### NaMo6Se8 (R-3): pressure needed for a given density

For NaMo6Se8 (R-3), the question is which pressure gives a density of 7.163 g/cm³ within 0.070 g/cm³. Each run is an r2SCAN+rVV10 calculation in VASP. The answer is limited to the computed settings, which are 0, 2, 4 and 8 GPa.

Starting at 0 GPa, the run gives 6.532 g/cm³.
The current result is too low, and pressure raises the density. The search therefore moves to 4 GPa. This gives 6.964 g/cm³.
Continuing in the same direction, the run at 8 GPa gives 7.294 g/cm³.
Settings 4 GPa and 8 GPa are adjacent and their results enclose the target of 7.163 g/cm³. Neither lies within the tolerance, so the search ends without a match. The nearest result is 7.294 g/cm³, from 8 GPa. Interpolating linearly gives about 6.4 GPa.